Calculations with PBEsol in the unnamed code determine at which share of N replaced by S the distance to the site's neighbours of Zr2HfTiN4 (P2/m) reaches 2.4227 Å within 0.0050 Å. Runs exist for 0, 6.25, 12.5 and 25 % and for no other setting.

The calculation at 6.25 % comes first and gives 2.4133 Å. The value is too low. Since a single run gives no direction, a second run follows at 25 %, giving 2.4951 Å. Between 6.25 % and 25 % the result must pass the target, so we run at 12.5 % in between, obtaining 2.4380 Å. The target of 2.4227 Å falls between the results for 6.25 % and 12.5 %, two adjacent settings, and no available setting reaches it within tolerance. The closest run is 6.25 %, giving 2.4133 Å. Straight-line interpolation puts the target at roughly 8.6 %.

The table below gives every run in chronological order.

| share replaced (%) | mean distance to neighbours (Å) |
|---|---|
| 6.25 | 2.4133 |
| 25 | 2.4951 |
| 12.5 | 2.4380 |